# Exercise: finding a wanted minimum direct gap among crystals that contain selenium

We are given 8 crystals that contain selenium. We look for one whose minimum direct gap equals 0.475 eV to within 0.060 eV. Each candidate is calculated separately with PW91 in GPAW. All crystal structures had been optimized with PBE before the calculations.

We already have the mean atomic mass for each crystal. It is shown in the table.

| candidate | structure | mean atomic mass (u) |
|---|---|---|
| Bi2SeO2 | I4/mmm | 105.8 |
| SnPb5Se2S4 | C2/m | 120.1 |
| Mg2SeS | P3m1 | 39.9 |
| ZnCd2SeS2 | Imm2 | 72.2 |
| Pb3Se2S | Immm | 135.3 |
| Ge3SnSe2S2 | Imm2 | 69.8 |
| ZrCdSeC | P3m1 | 73.7 |
| Mg2Zn2SeS3 | Amm2 | 44.3 |

For crystals that contain selenium, earlier results link the mean atomic mass to the minimum direct gap. A higher mean atomic mass mostly comes with a smaller minimum direct gap. The search follows this trend.

The search begins with Mg2Zn2SeS3, which gives 2.074 eV. This is too high. So we choose a crystal with a higher mean atomic mass: Bi2SeO2, with 105.8 u. It gives 1.315 eV. The result exceeds the target. The next candidate should have a higher mean atomic mass. We take Pb3Se2S, whose mean atomic mass is 135.3 u, and obtain 0.483 eV. This lies within the tolerance. The search therefore stops at this crystal.